Among 12 crystals that contain copper, the one with a Drude plasma energy of 8.860 eV, within 0.100 eV, was sought by calculating one candidate after another with PBEsol in VASP. The following table gathers the Fermi velocity of the candidates, taken from earlier calculations.

| candidate | mean Fermi velocity (×10⁵ m/s) |
|---|---|
| AlCoCu2 (R3m) | 3.2 |
| InCuAu2 (I4/mmm) | 13.2 |
| Cu3Au (Pmm2) | 8.5 |
| TiTaCu2 (Pmmm) | 4.0 |
| Cu2AgPt (R3m) | 8.8 |
| InCuPb2 (P4/mmm) | 9.7 |
| Cu2AgRu (P3m1) | 4.2 |
| In2CoCu (P4/mmm) | 5.8 |
| Cu2AgRu (I-4m2) | 1.7 |
| InCu2Sb (P-6m2) | 10.1 |
| CoCuRu2 (Pmm2) | 2.5 |
| CuRu3 (P-6m2) | 5.2 |

Earlier results for crystals that contain copper show that those with a higher Fermi velocity mostly have a higher Drude plasma energy, and this guided the choice of candidates.

Starting with InCu2Sb, the calculation yields 7.011 eV.

As the result falls short of the target, InCuAu2, with a higher Fermi velocity of 13.2 ×10⁵ m/s, is calculated next and gives 8.876 eV.

That matches 8.860 eV within the tolerance, so this crystal is the one being looked for.